The task is to find the share of Cl replaced by Br at which the lattice parameter c of Mg4AsCl5 (P-62m) reaches 5.339 Å, within 0.004 Å. This is answered by calculations with LDA in SIESTA. A run may be performed at each of the settings 0, 60, 80 and 100 %, but at no other setting.

At 0 %, the first calculation yields 5.074 Å.
The first run, at the extreme setting, gave a value that was too low, which leaves only one direction open. The run at 80 % comes next and yields 5.346 Å.
As the target lies between the results at 0 % and 80 %, a setting between them, 60 %, is tried next. It gives 5.337 Å.
The target is thus met within the tolerance, and the search concludes after three runs.
By interpolation between the runs, a value of exactly 5.339 Å corresponds to about 64.4 %.

The runs described above are listed in the table below, in the order in which they were carried out.

```
share replaced (%)  c (Å)
0                   5.074
80                  5.346
60                  5.337
```